# Which of the crystals of space group P-4m2 has the wanted mean nearest-neighbour distance

The task is to find, among 11 crystals of space group P-4m2, a crystal with a mean nearest-neighbour distance of 1.97 Å, give or take 0.04 Å. We compute the candidates one by one with PBE in VASP 6.6.1.

We already have the mean atomic mass for each crystal, listed below.

```
candidate	mean atomic mass (u)
GaIn3P4	67.26
Hf2TiGeO8	50.46
Sr3CaHg2Sn2	117.69
In6BiSb5	125.56
Rb3K3Au2O2	79.96
In4Sb3As	112.44
Mg5ZnO6	23.57
Cd2AgAuSb2	128.86
LiInSnSb2	96.80
Zr3HfS8	59.05
GaAlSb2	85.06
```

Among crystals of space group P-4m2, mean atomic mass and mean nearest-neighbour distance mostly rise together: a higher mean atomic mass tends to mean a larger mean nearest-neighbour distance. This guides our choice.

The first candidate is Zr3HfS8. Its mean nearest-neighbour distance comes out as 2.55 Å. The value is above the target. We move to a lower mean atomic mass and try Mg5ZnO6 (23.57 u), which gives 1.99 Å. This crystal is the one we were looking for.